Among 9 arsenic-doped crystals that contain germanium, we seek one whose maximum gap near the Fermi level equals 0.445 eV within 0.030 eV. The maximum gap near the Fermi level is computed with PBE in the unnamed plane-wave code, for a single candidate per run. Previous calculations provide the distance to the site's neighbours of all candidates, and we summarise them in the table that follows.

| candidate | crystal structure | defect | mean distance to neighbours (Å) |
|---|---|---|---|
| Si7Ge4Sn | Cm | As-doped, cell of 24 atoms | 2.54 |
| Si3Ge5 | P3m1 | As-doped, cell of 72 atoms | 2.50 |
| SiGe | P1 | As-doped, cell of 48 atoms | 2.47 |
| Ge3C5 | P-43m | As-doped, cell of 64 atoms | 1.96 |
| Ga4GeS8 | C2/m | As-doped, cell of 39 atoms | 2.50 |
| Si7Ge8Sn | Cm | As-doped, cell of 32 atoms | 2.47 |
| Si5Ge3 | P-43m | As-doped, cell of 64 atoms | 2.46 |
| Si3Ge2 | C2/m | As-doped, cell of 40 atoms | 2.50 |
| LaYGeO5 | Pc | As-doped, cell of 32 atoms | 2.30 |

To guide the choice, we rely on a trend seen in earlier results for arsenic-doped crystals that contain germanium: where the distance to the site's neighbours is larger, the maximum gap near the Fermi level is mostly smaller.

1. We begin with As-doped Si3Ge5. Result: 0.215 eV.
2. We are below the target and go to a smaller distance to the site's neighbours: the calculation for As-doped Si5Ge3, with a distance to the site's neighbours of 2.46 Å, yields 0.565 eV.
3. Too high. The next candidate should have a larger distance to the site's neighbours, so we take As-doped SiGe, whose distance to the site's neighbours is 2.47 Å. Result: 0.438 eV.

Hence this crystal is the one we set out to find, and the search ends.